**Which of the crystals of space group R3 that contain oxygen reaches a given lattice parameter a**

We calculate the lattice parameter a of 12 crystals of space group R3 that contain oxygen one by one with LDA in CP2K 2026.2 until one reaches 5.316 Å within 0.030 Å. Each candidate comes with a known mean atomic mass, collected in the table below.

```
candidate   mean atomic mass (u)
AlBi3O6                    74.99
Ni3SO6                     30.41
CaMgSiCO6                  20.05
Ag2BiAsO6                  59.56
Na2TiMoO6                  28.58
TiCd2SnO6                  48.74
ZrMn2PbO6                  50.43
TiZnCdSnO6                 44.04
ScFeBiSbO6                 52.75
LaAlGa2O6                  40.13
CaMgSn2O6                  39.78
Ag2BiPO6                   55.17
```

Among crystals of space group R3 that contain oxygen, a higher mean atomic mass mostly goes with a larger lattice parameter a, according to earlier results. The search uses this to pick the next candidate.

1. The search starts at ScFeBiSbO6, whose lattice parameter a is 5.614 Å.
2. The value exceeds the target, so we move to Ni3SO6, whose mean atomic mass of 30.41 u is lower. It gives 4.819 Å.
3. From a linear estimate through the last two results, the target lies at a mean atomic mass of about 44.38 u. The closest remaining crystal, TiZnCdSnO6 (44.04 u), gives 5.242 Å.
4. The last two results, joined by a straight line, point to a mean atomic mass of about 46.42 u. Among the candidates left, TiCd2SnO6 with 48.74 u is nearest, and its result is 5.326 Å.

The result matches the target within the tolerance, which identifies this crystal as the one sought.